Using VASP with PBEsol, the maximum zone-centre phonon frequency without LO shift was computed candidate by candidate to find which of 16 crystals of space group P3m1 comes to 291 cm⁻¹ within 30 cm⁻¹.

For reference, the table below lists the volume per atom of all candidates, taken from earlier calculations.

| candidate | volume per atom (Å³) |
|---|---|
| KLaZnH6 | 10.8 |
| MgCd2Se3 | 27.5 |
| ZnHgS2 | 22.2 |
| SiGePbC | 19.7 |
| MgHg2Te2S | 30.8 |
| AlBAsN | 12.4 |
| InB2SbP2 | 17.9 |
| Hg2TeSe | 31.8 |
| Sc3Ga2InN6 | 13.4 |
| SiGe3 | 22.0 |
| NbCrSi | 14.6 |
| ScGaInN3 | 11.1 |
| BSbN2 | 10.6 |
| Zn2CdSeS2 | 22.1 |
| MgZnCd2Se4 | 26.3 |
| ZnCdHgSe3 | 26.5 |

Since, for crystals of space group P3m1, a larger volume per atom has mostly been found together with a lower maximum zone-centre phonon frequency without LO shift, this trend served as a guide for the choice.

1. The search opens with Zn2CdSeS2, whose maximum zone-centre phonon frequency without LO shift comes out at 333 cm⁻¹.
2. Too high. A crystal with a larger volume per atom is chosen, ZnHgS2 (22.2 Å³), and gives 325 cm⁻¹.
3. The value lies above the target. The search therefore moves to MgZnCd2Se4, whose volume per atom of 26.3 Å³ is larger, and obtains 299 cm⁻¹.

This crystal is therefore the one sought, and the search ends here.